To settle which biaxial strain in the (0001) plane yields an in-plane stress of -3.523 GPa for Ca3WO6 (R-3), within 0.400 GPa, a series of PBEsol calculations was run in Quantum ESPRESSO. Runs are available at -2, -1, +1 and +2 % and at no other settings.

A first calculation at -1 % yields -1.830 GPa.

So far the result is too high. Physics offers a guide here: more stretching needs more tensile stress. Following that hint, the next run uses -2 % and yields -3.701 GPa.

The result sits close enough to the target to count as a hit, and the search finishes after two runs.